Search among crystals that contain selenium for a specified value of the volume per atom

Which of 10 crystals that contain selenium has a volume per atom of 24.237 Å³, to within 0.400 Å³, is determined by calculating one candidate after another with PBEsol in GPAW.

The candidates are listed below together with their mean atomic masses, which are known in advance.

| candidate | structure | mean atomic mass (u) |
|---|---|---|
| CdHg2Se3 | P3m1 | 125.08 |
| CdCuAgGeSe4 | I-4 | 84.04 |
| HgPbSe2 | P3m1 | 141.43 |
| Na3AsSe4 | P-42_1c | 57.47 |
| ZnSe | NiAs type | 72.18 |
| BaTiAg2Se4 | I222 | 89.60 |
| Mg2CdSnSe4 | P4/mmm | 74.45 |
| Na4SeS5 | Cm | 33.12 |
| ZnCdSe2 | R-3m | 83.93 |
| Co3Si2SeS | R3m | 49.14 |

For crystals that contain selenium, a higher mean atomic mass has been found in earlier results to go mostly with a larger volume per atom, and the selection was guided accordingly. Starting with CdHg2Se3, a value of 28.714 Å³ is obtained. Since the value is too high, the search moves to a lower mean atomic mass. For CdCuAgGeSe4, with 84.04 u, 24.146 Å³ is obtained. This is within the tolerance of the target, 24.237 Å³, and this crystal is therefore identified as the one sought. The search ended after two runs.